Screening crystals that contain germanium by maximum zone-centre phonon frequency without LO shift: a guide for beginners

This search asks which of 12 crystals that contain germanium reaches a maximum zone-centre phonon frequency without LO shift of 429.30 cm⁻¹, with a tolerance of 20.00 cm⁻¹. The calculations use PBEsol in the unnamed code and treat the candidates one by one. For each candidate we also know the volume per atom from previous calculations. These values are collected in the following table.

<table>
<tr><th>candidate</th><th>volume per atom (Å³)</th></tr>
<tr><td>TaWSi2Ge2 (Cmmm)</td><td>14.60</td></tr>
<tr><td>Ca2GeO4 (P2_1/c)</td><td>14.13</td></tr>
<tr><td>LiGePb (P6_3/mmc)</td><td>22.03</td></tr>
<tr><td>CaGeO3 (R-3)</td><td>11.57</td></tr>
<tr><td>Ir4SiGe3 (R3)</td><td>14.09</td></tr>
<tr><td>InNi4Ge3 (Im-3m)</td><td>13.19</td></tr>
<tr><td>Ca3GeSe4 (Pmmm)</td><td>24.53</td></tr>
<tr><td>Mg2SiGeN4 (I-4)</td><td>11.18</td></tr>
<tr><td>SiGePb2O8 (Cmm2)</td><td>11.15</td></tr>
<tr><td>LuCdGe (P6_3mc)</td><td>20.42</td></tr>
<tr><td>Sc2Zn4FeGe2 (I4/mmm)</td><td>16.41</td></tr>
<tr><td>Ni2Ir2SiGe (P4mm)</td><td>12.60</td></tr>
</table>

Earlier results for crystals that contain germanium show that those with a larger volume per atom mostly have a lower maximum zone-centre phonon frequency without LO shift, and we can use this to guide our choice.

We begin with SiGePb2O8, whose maximum zone-centre phonon frequency without LO shift comes out as 754.55 cm⁻¹. The result is too high. Following our rule, we turn to Sc2Zn4FeGe2, which has a larger volume per atom of 16.41 Å³, and obtain 275.00 cm⁻¹. From a linear estimate based on the last two results, the target lies at a volume per atom of about 14.72 Å³. Among those left, TaWSi2Ge2 is nearest (14.60 Å³) and gives 371.99 cm⁻¹. Estimate by straight line: volume per atom ≈ 13.53 Å³. Next InNi4Ge3 (13.19 Å³): 242.52 cm⁻¹. For InNi4Ge3 the rule of thumb fails, since the value moved away from the target. We keep in mind that the volume per atom is not all that counts and continue. Since the result is too low, the next candidate should have a smaller volume per atom. Mg2SiGeN4, at 11.18 Å³, gives 806.86 cm⁻¹. A linear estimate from the last two results gives a volume per atom of about 12.52 Å³. The closest remaining candidate is Ni2Ir2SiGe, at 12.60 Å³. The result is 436.96 cm⁻¹. That is close enough to 429.30 cm⁻¹, which makes this crystal the one we wanted. We needed six runs to find it.